This section looks for the biaxial strain in the (001) plane at which the mean nearest-neighbour distance of LaAlO3 (Imma) comes to 2.0258 Å (to within 0.0009 Å). The calculations use r2SCAN+D4 in VASP. Only the settings 0, +1.2, +2.4 and +3.6 % are available for calculation.

The first run, at 0 %, gives 2.0145 Å. So far the result is too low. Given that stretching a crystal usually moves its atoms apart, the setting on the side indicated is +1.2 %, and it yields 2.0204 Å.

The last two points, joined by a straight line, reach the target at about +2.3 %. The closest available setting, +2.4 %, gives 2.0263 Å. The result falls within the tolerance, so no further runs are needed. In all, three runs were made.